Calculations with PBEsol+DMFT in w2dynamics were run one candidate at a time to find which of 15 crystals of two elements had a quasiparticle mass enhancement of 1.07, within 0.02. The calculations started from crystal structures that had been relaxed with r2SCAN+D3(BJ). The calculations assume a paramagnet at 600 K. We started from the maximum lasting d-shell moment of the candidates, which earlier calculations had already provided, as given below.

```
candidate,structure,max. lasting moment of a d shell (μB)
NbTe2,R3m,0.30
NbO2,R3m,0.31
TiSe2,R-3m,0.06
NbS2,Cmcm,0.26
RuS4,C2/c,0.11
TiSe2,Pa-3,0.20
PdSe2,Pnnm,0.09
PdSe2,CdI2 type,0.02
NiSe2,P6_3mc,0.06
VSe2,P6_3/mmc,0.59
TiTe2,P6_3/mmc,0.11
NiS2,CdI2 type,0.06
NbTe2,Pa-3,1.28
NiS2,P6_3mc,0.05
VS2,P6_3/mmc,0.48
```

We used a trend seen in earlier results for crystals of two elements: a larger maximum lasting d-shell moment mostly went with a larger quasiparticle mass enhancement.

1. The search began with TiSe2 (Pa-3). Its quasiparticle mass enhancement was calculated as 1.24.
2. Because the last result was too high, NiS2 (P6_3mc), with a smaller maximum lasting d-shell moment of 0.05 μB, was calculated next and gave 1.09.

That result matched 1.07 within the tolerance, so the search stopped after two runs.